Calculations with PBEsol in the unnamed code are used to identify which of 13 titanium vacancies reaches a defect formation energy of 2.3 eV, within 0.3 eV, by taking the candidates one at a time.

Each candidate's outward shift of the neighbours is available from earlier calculations, and the table that follows sets these values side by side.

```
candidate	crystal structure	defect	mean outward shift of neighbours (Å)
Zr2Ti3N5	R-3m	Ti vacancy (site 1 of 2), cell of 39 atoms	0.1
ZrHfTi2N4	I-4m2	Ti vacancy (site 2 of 2), cell of 31 atoms	0.1
Hf2Ti5IrSi8	Pm	Ti vacancy (site 1 of 5), cell of 31 atoms	-0.1
TiC	R-3m	Ti vacancy, +3% biaxial strain in the (111) plane, cell of 31 atoms	0.1
Ti2VCN2	P3m1	Ti vacancy (next to 6 N), cell of 23 atoms	0.1
Sr2HfTiO6	I4/m	Ti vacancy, cell of 39 atoms	0.1
Zr2HfTi3N6	Cm	Ti vacancy (site 1 of 3), cell of 35 atoms	0.1
Ti3NbO8	Cmmm	Ti vacancy (site 2 of 2), cell of 23 atoms	0.1
Ti3MoSi4	Pmmm	Ti vacancy (site 1 of 3), −1.5% biaxial strain in the (010) plane, cell of 31 atoms	-0.1
LiTi2O4	spinel	Ti vacancy, cell of 27 atoms	0.2
TiSi2	Cmcm	Ti vacancy, cell of 29 atoms	-0.1
TiAl2	Cmmm	Ti vacancy, cell of 35 atoms	0.0
ZrTiN2	P4/mmm	Ti vacancy, cell of 31 atoms	0.1
```

In earlier results for titanium vacancies, a larger outward shift of the neighbours has mostly been accompanied by a higher defect formation energy. We use this trend to decide which of the candidates to examine.

Taking the Ti vacancy in Zr2Ti3N5 first, we obtain 4.1 eV.

Being above the target, the result points toward a smaller outward shift of the neighbours, so we calculate the Ti vacancy in Hf2Ti5IrSi8 (-0.1 Å) and find 2.1 eV.

This is within the tolerance around the target of 2.3 eV, so the crystal sought has been found.